Among 13 crystals of space group Cm that contain sulfur, a crystal with a formation energy of -0.6805 eV/atom within 0.0300 eV/atom is sought. The candidates are calculated one after another with PBEsol in VASP. For all candidates the mean atomic mass is available beforehand, as given below.

| candidate | mean atomic mass (u) |
|---|---|
| Zn3CdS4 | 54.6 |
| Sn3Pb3Te2SeS3 | 117.3 |
| ZnIn2Se3S | 80.6 |
| MgZn3Hg2S6 | 67.8 |
| Cs4Ti2S5 | 71.6 |
| Sn2Pb3Se3S2 | 116.0 |
| Zn3Al3As2PS3 | 46.2 |
| Mg2GeS2O2 | 31.1 |
| NaLi2TaSe3S | 60.8 |
| Zn6TeSe3S2 | 68.4 |
| MnZnS2 | 46.1 |
| MnCdSeS | 69.6 |
| Sn2Pb3Se4S | 120.7 |

Earlier results for crystals of space group Cm that contain sulfur show that those with a higher mean atomic mass mostly have a higher formation energy. This trend was used to guide the choice of candidates.

A value of -0.6474 eV/atom is found for the first candidate, Zn3Al3As2PS3.

This result is too high, so a crystal with a lower mean atomic mass is taken next: MnZnS2, with a mean atomic mass of 46.1 u. It gives -0.6596 eV/atom.

This crystal is therefore the one that was sought, and the search was concluded after two runs.